Screening films that contain oxygen by ionisation energy

Using GPAW with PBE, the ionisation energy is calculated for one candidate at a time, to find which of 14 films that contain oxygen has a value of 6.439 eV, within 0.200 eV. From previous calculations, the band gap is known for all of the candidates. These values are collected in the table.

| candidate | crystal structure | film | band gap (eV) |
|---|---|---|---|
| MgZn2O3(010) | – | 15 Å, Zn at the surface | 1.59 |
| ZrTiO4(100) | C2/m | 5.2 Å | 2.93 |
| SnCO4(100) | I-4 | 7.3 Å | 2.44 |
| Cs2O(11-20) | R-3m | 4.3 Å | 0.75 |
| MgTi2O5(010) | Cmcm | 9.8 Å | 2.47 |
| Al2O3(10-11) | R-3c | 6.0 Å | 4.78 |
| Mg3CdO4(010) | C2/m | 4.6 Å | 0.15 |
| TiSnO4(110) | I4_1md | 9.5 Å | 2.15 |
| GeSnO4(010) | P2_1/c | 9.9 Å | 0.99 |
| SiGeO4(010) | P2_1/c | 6.6 Å | 2.86 |
| Al4SiO8(001) | C2/m | 14.8 Å | 2.57 |
| Na2ZnGeO4(010) | C2/m | 4.5 Å | 0.87 |
| Na2HgO2(110) | I4/mmm | 7.4 Å | 1.91 |
| MgO(001) | rock salt | 8.5 Å | 3.53 |

Among films that contain oxygen, a larger band gap has mostly been found together with a higher ionisation energy in earlier results, so this helped decide which candidate to try next.

For the first candidate, SiGeO4(010), the calculated ionisation energy is 8.458 eV.

Since the result is above the target, a crystal with a smaller band gap is chosen next. This is MgZn2O3(010), whose band gap is 1.59 eV, and it gives 6.097 eV.

The last two results give a straight line. The target lies at a band gap of about 1.77 eV. Of the candidates left, Na2HgO2(110) is closest (1.91 eV). It gives 4.812 eV.

The result for Na2HgO2(110) does not follow the rule of thumb and lies further from the target. This means that other things besides the band gap play a part, and the search goes on. Since the result is below the target, a crystal with a larger band gap is chosen next. This is Al4SiO8(001), whose band gap is 2.57 eV, and it gives 6.511 eV.

Since this lies within the tolerance, this crystal is the one being searched for.